Calculations with PET-MAD-S 1.6 in UPET 0.3.1 are used to find a suitable biaxial strain in the (001) plane for Zr2CN (C2/m). The target is a density of 6.852 g/cm³. The tolerance is 0.020 g/cm³. The available settings are limited to 0, +1.2, +2.4 and +3.6 %.

Run one uses +2.4 %. It yields 6.618 g/cm³. The value so far is too low. Since stretching a crystal usually lowers its density, the next setting is taken from the side this points to. That setting is 0 %. It gives 6.863 g/cm³.

The result is close enough to the target. The search finishes after two runs. An interpolation between the runs puts the exact value of 6.852 g/cm³ at about +0.11 %.